The 13 candidates are films that contain germanium, and the aim is an ionisation energy of 4.895 eV within 0.040 eV. Calculations use PBE in VASP, one candidate per run. Structures were relaxed beforehand with PBEsol, not with the method used here.

Known band gap of the candidates, from previous calculations:

```
candidate        crystal structure             film  band gap (eV)
SiGe3(10-10)                P6_3mc  3.4 Å, H-capped            1.7
Si4GeC(010)                   Imm2            3.6 Å            0.2
GeTe(001)                rock salt            4.3 Å            0.4
Ge2SnS3(11-20)                P3m1            7.7 Å            0.9
Si3Ge2Sn(11-20)               P3m1  4.0 Å, H-capped            2.1
TiGeO4(010)                   Cmmm            6.4 Å            1.8
Si6Ge3C(010)                    Cm            7.5 Å            0.2
SiGe(100)                    I-4m2  7.8 Å, H-capped            1.1
GeSnTeSe(11-20)                R3m            4.2 Å            0.8
Si2GeSn(11-20)                P3m1  4.0 Å, H-capped            2.5
ScGe2SbTe5(010)                 Cm           11.9 Å            0.8
SiGeSn2(11-20)                 R3m  6.4 Å, H-capped            1.2
GePbSeS(100)                Pmn2_1            8.0 Å            0.9
```

The choice was guided by earlier results for films that contain germanium: where the band gap is larger, the ionisation energy is mostly higher as well.

First candidate: SiGe(100). Result: 4.561 eV. The value lies below the target. A larger band gap is therefore sought, and SiGe3(10-10), at 1.7 eV, gives 4.870 eV. The crystal sought has been found.